## Selection among crystals of space group P3m1 that contain phosphorus of a crystal with a prescribed elastic constant C11

Among 12 crystals of space group P3m1 that contain phosphorus, a crystal is sought whose elastic constant C11 is 134 GPa, to within 1 GPa. For this purpose the elastic constant C11 is calculated candidate by candidate with PBEsol using the unnamed code.

Earlier calculations provide the formation energy for every candidate. These values are collected in the following table.

| candidate | formation energy (eV/atom) |
|---|---|
| AlGaIn4P6 | -0.2707 |
| Al3AsP2 | -0.5247 |
| Al2InAsP2 | -0.4015 |
| In6SbP5 | -0.1493 |
| GaAlP2 | -0.4859 |
| Al5InP6 | -0.4993 |
| Ga6SbP5 | -0.3047 |
| Al6SbP5 | -0.4529 |
| GaInP2 | -0.2666 |
| GaIn2P3 | -0.2460 |
| Al3As2P | -0.4777 |
| Al3GaIn2P6 | -0.3946 |

For crystals of space group P3m1 that contain phosphorus, a higher formation energy has mostly been found to go with a lower elastic constant C11 in earlier results, and the choice of the next candidate is guided accordingly. The first candidate is Al3As2P, for which an elastic constant C11 of 140 GPa is obtained. To lower the result, a crystal with a higher formation energy is required, and Al2InAsP2, with -0.4015 eV/atom, is selected. It gives 133 GPa. This crystal is therefore the one that was sought, and the search ends.